**Searching among crystals that contain sulfur for a crystal with a set effective electron mass**

Which of 11 crystals that contain sulfur has an effective electron mass of 0.285 mₑ, within 0.020 mₑ? I calculate the effective electron mass with rSCAN in GPAW 26.7.0, one candidate at a time. For the structures, I used the result of a relaxation with PBEsol done before these runs.

I list below the known minimum direct gap of the candidates, as obtained in earlier calculations.

```
candidate  structure  minimum direct gap (eV)
Na2Be3S4       P-6m2                     2.78
Cu4SO          P-43m                     1.41
LiGaS2         P-3m1                     2.46
AlGaIn2S6      P-6m2                     0.82
Tl3AsS3          R3m                     0.99
Au4SO          P-43m                     1.45
Sb3AsS3          R3m                     2.07
In2S3           R-3c                     1.32
Zn4Te3S        P-43m                     1.59
Ga2S3           R-3c                     1.30
GaInS2        Pmn2_1                     2.14
```

For crystals that contain sulfur, earlier results link a larger minimum direct gap to a larger effective electron mass in most cases. I pick candidates with this in mind. The first candidate is LiGaS2, with an effective electron mass of 0.395 mₑ. The result is above the target. Next is GaInS2, with a smaller minimum direct gap of 2.14 eV, which gives 0.290 mₑ. The search ends with GaInS2, which gives 0.290 mₑ. I needed two runs.